SiGe4Sn3 (P3m1): finding the right biaxial strain in the (0001) plane for a target density

We want the density of SiGe4Sn3 (P3m1) at 4.988 g/cm³, within 0.006 g/cm³, and need the biaxial strain in the (0001) plane that gets us there. Method: PBE, program: GPAW. The available settings are limited to 0, +0.5, +1 and +1.5 %, and the answer must be sought among these.

Run 1 at 0 % gives 5.024 g/cm³. With the value too high and knowing that stretching a crystal usually lowers its density, we step over to +1 %. That run gives 4.944 g/cm³. The linear estimate says about +0.45 %. We ran the nearest available setting, +0.5 %, and got 4.984 g/cm³. This falls within the tolerance of the target, and the search ends after three runs.